Out of 10 crystals of space group P-4m2 that contain germanium, which one has a bulk modulus of 86.2 GPa, within 4.0 GPa? We calculate bulk modulus one candidate at a time with PBEsol in VASP. Earlier calculations give us the formation energy for each candidate, listed here:

| candidate | formation energy (eV/atom) |
|---|---|
| SiGe2Pb | 0.2228 |
| SiGe2C | 0.4955 |
| Ti2NiPtGe2 | -0.8005 |
| GeSiC2 | 0.0502 |
| Si3Ge | 0.0079 |
| SiGe2Sn | 0.0649 |
| Ge3Pb | 0.1918 |
| SiGeSn2 | 0.0857 |
| Hf2SiGeS2 | -1.2147 |
| GeSnPb2 | 0.2498 |

In crystals of space group P-4m2 that contain germanium, the trend from earlier results is that the bulk modulus is mostly lower where the formation energy is higher. We'll let that guide the choice.

1. Starting with SiGeSn2, the result is 57.3 GPa.
2. Too low. Next is Si3Ge, whose formation energy is lower at 0.0079 eV/atom, and it gives 87.6 GPa.

So this is the crystal we were looking for.